Finding the biaxial strain in the (111) plane that gives ZnO (zinc blende) a chosen minimum direct gap

At which biaxial strain in the (111) plane does the minimum direct gap of ZnO (zinc blende) reach 1.428 eV, within 0.010 eV? Calculations with G0W0@PBE in ABINIT 10.8.3 answer this. The crystal structures were relaxed beforehand with PBEsol, a different method from the one used for these values. Calculations are available only at the following settings: -1.5, 0, +1.5 and +3 %.

We start at +1.5 % and obtain 1.571 eV.

The result is too high, but one run says nothing about the direction. A second run at -1.5 % gives 1.704 eV.

The direction was wrong, so we go the other way, to +3 %. The result is 1.433 eV.

The result lies within the tolerance, so no further runs are needed.